The bulk modulus of crystals of space group Pbam that contain oxygen: selecting a candidate with a desired value

Among 9 crystals of space group Pbam that contain oxygen, a crystal is sought with a bulk modulus of 126 GPa, within a tolerance of 3 GPa. The bulk modulus of each candidate is calculated in turn with MACE-MPA-0, using MACE 0.3.16. The table below lists the formation energy of each candidate, taken from earlier calculations.

```
candidate  formation energy (eV/atom)
Ba2SnO4                       −2.3461
HfCd2O4                       −2.2129
Cd2SnO4                       −1.4781
Ca2PbO4                       −2.3035
Nb2O5                         −2.6554
Ca2GeO4                       −2.5957
Ca2SnO4                       −2.6374
Zn2SiO4                       −1.9959
Zn2SnO4                       −1.6420
```

Earlier results for crystals of space group Pbam that contain oxygen show that those with a higher formation energy mostly have a higher bulk modulus, and this guides the choice of candidates. The first calculation, for Nb2O5, gives a bulk modulus of 37 GPa. The result lies below the target. A candidate with a higher formation energy is therefore selected, namely Zn2SnO4, at −1.6420 eV/atom, and its calculation yields 149 GPa. The result lies above the target. A candidate with a lower formation energy is therefore selected, namely Zn2SiO4, at −1.9959 eV/atom, and its calculation yields 174 GPa. For Zn2SiO4, the value departs from the target rather than approaching it. This shows that the formation energy is not all that matters, and further candidates are considered. To lower the result, the search moves to a lower formation energy, selecting Ca2GeO4 (−2.5957 eV/atom). The value obtained is 124 GPa. Accordingly, this is the crystal that was looked for, and no further candidates need be examined.